Locating the strain along [11-20] under uniaxial stress at which SrMg2N2 (P-3m1) reaches a set volume per atom

For SrMg2N2 (P-3m1), we look for the strain along [11-20] under uniaxial stress at which the volume per atom equals 14.526 Å³ to within 0.010 Å³. Each run uses PBEsol in SIESTA 5.4.2. We can run the calculation at -1.6, -0.8, 0, +0.8 and +1.6 %, but not at any other setting.

We start at -0.8 % and obtain 14.397 Å³. The current result is too low, and stretching a crystal usually gives it more volume. The search accordingly continues with +0.8 % and obtains 14.526 Å³. With this, the target is met and the search is complete.